Question: at which strain along [001] under uniaxial stress does the volume per atom of RhIr (Pmmm) reach 14.029 Å³, within 0.006 Å³? We answer this with r2SCAN calculations in VASP. The list of possible settings is fixed: -1.5, -1, -0.5 and 0 %. Runs at other settings are not possible.

The search begins at −1.5 %, with a result of 13.915 Å³. So far the result is too low. From physics, stretching a crystal usually gives it more volume. The next setting is chosen on the side this points to. −0.5 % gives 13.991 Å³.

A straight line through the last two points hits the target near 0.00 %. Running at 0 %, the closest setting, gives 14.028 Å³. This value is close enough to the target of 14.029 Å³. The search took three runs.